For SiGe (zinc blende), the pressure giving a density of 3.858 g/cm³, to within 0.010 g/cm³, was sought through a series of calculations with PET-OMat-S in UPET. The available settings were limited to 0, 1, 2, 3 and 4 GPa, and no runs were made at other values.

The search began at 0 GPa, where the calculation gave 3.809 g/cm³. The result up to this point was too low. Because pressure raises the density, the setting was changed to 2 GPa. This gave 3.911 g/cm³. The straight line through the two most recent results crossed the target near 1.0 GPa. At 1 GPa, the nearest available setting, the result was 3.861 g/cm³. This was within the tolerance, and the search ended.

A record of all runs, kept in the order in which they were made, follows.

| pressure (GPa) | density (g/cm³) |
|---|---|
| 0 | 3.809 |
| 2 | 3.911 |
| 1 | 3.861 |